## Matching a target elastic constant C11 within a set of crystals that contain magnesium

We want to find which of 11 crystals that contain magnesium has an elastic constant C11 of 65 GPa, within 9 GPa. We calculate the elastic constant C11 for one candidate at a time with PBEsol in VASP. Earlier calculations supply the mean nearest-neighbour distance for all candidates, and I list them here.

```
candidate           structure  mean nearest-neighbour distance (Å)
MgHfB2O6                  R-3                                 1.53
Cs2Mg2I3Br3             P-6m2                                 2.99
CaMg2As2                P-3m1                                 2.72
KMgAs                  P6_3mc                                 2.86
MgZr2P3Cl              P4/mmm                                 2.59
Mg4ZnO5                  I4/m                                 2.10
MgTiS3                    R-3                                 2.40
MgNi2Sb               Heusler                                 2.64
MgAgF3       cubic perovskite                                 2.12
MgPdF6                    R-3                                 1.92
LiMgPdSn                F-43m                                 2.78
```

The choice follows a trend from earlier results. In crystals that contain magnesium, the elastic constant C11 is mostly lower when the mean nearest-neighbour distance is larger.

1. We start with MgAgF3, whose elastic constant C11 comes out at 163 GPa.
2. This is above the target, so we pick a crystal with a larger mean nearest-neighbour distance next: MgZr2P3Cl, with a mean nearest-neighbour distance of 2.59 Å. It gives 164 GPa.
3. Against the rule of thumb, MgZr2P3Cl takes us further from the target. The mean nearest-neighbour distance alone does not decide the outcome, and we go on. Since the last value is too high, the next candidate is Cs2Mg2I3Br3, with a larger mean nearest-neighbour distance of 2.99 Å. We obtain 24 GPa.
4. We fit a straight line to the last two results and obtain a mean nearest-neighbour distance of about 2.87 Å for the target. The closest remaining candidate, KMgAs with 2.86 Å, gives 65 GPa.

The result falls within the tolerance, so this is the crystal the search is after.